**Exercise: adjusting the pressure to set the lattice parameter a of YNiSb (half-Heusler)**

We look for the pressure that brings the lattice parameter a of YNiSb (half-Heusler) to 6.252 Å, with a tolerance of 0.003 Å, using PBEsol calculations in CP2K. The runs are restricted to 0, 1, 2 and 3 GPa, and no other settings can be used.

The first run, at 0 GPa, gives 6.310 Å.

Our value is too high. It is known that pressure usually shortens the lattice parameters, so the search continues with 2 GPa. This gives 6.270 Å.

A linear estimate from the last two runs puts the target at about 2.9 GPa. The nearest setting we can use is 3 GPa, giving 6.251 Å.

That is within the tolerance, so the search finishes after three runs.